**Search over biaxial strain in the (0001) plane for a target strain normal to the plane of GdYO2 (R3m)**

This search looks for the biaxial strain in the (0001) plane that gives GdYO2 (R3m) a strain normal to the plane of 1.51 %, within 0.10 %. All runs use PBE in VASP. Calculations can be done for -2, -1, +1 and +2 % and for no other settings.

The first run is at +1 %. It gives -0.64 %. A crystal that is stretched in a plane usually gets thinner across it. The value so far is too low. So -1 % is tried next. It gives 0.76 %.

Drawing a straight line through the two latest runs points to about -2.1 %. So the next run is at -2 %, which gives 1.55 %. This is within the tolerance. The search ends here.